### Picking one of the crystals of space group P-1 by its Young's modulus

The target was a Young's modulus of 45.81 GPa, within 9.00 GPa, and the candidates were 9 crystals of space group P-1. I calculated them one at a time with PET-OMAD-S in UPET. For each candidate, the volume per atom from earlier calculations is shown in the table.

```
candidate,volume per atom (Å³)
Hf4ZnAlGa5Ag,16.55
MgWH2O5,11.87
RuAs4,18.78
Ta2NbWO8,11.50
Si4GeC,16.63
Hf4ZnAl2Ga4Ag,16.57
VW2MoSi8,13.14
TaNb2WO8,11.50
Sb4Te3Se3,28.89
```

In earlier results for crystals of space group P-1, the Young's modulus was mostly lower when the volume per atom was larger, which I used to pick the next candidate.

First I calculated VW2MoSi8. Its Young's modulus was 378.35 GPa. That was too high, so I took a crystal with a larger volume per atom next: Sb4Te3Se3, with a volume per atom of 28.89 Å³. It gave 41.82 GPa. That matched the target of 45.81 GPa within the tolerance, which made this crystal the answer.